This section searches for the pressure that gives ZrSi2GeO8 (C2/m) a lattice parameter b of 5.7949 Å, within 0.0020 Å, using MS2 in VASP. Runs are limited to 0, 2, 4, 6 and 8 GPa, and no other setting can be chosen.

Our first setting is 0 GPa. The result is 5.8060 Å. The current value is too high. Since pressure usually shortens the lattice parameters, the next setting has to lie on the side that corrects this, which is 2 GPa. It gives 5.7961 Å. This meets the target within the tolerance, and the search is complete after two runs.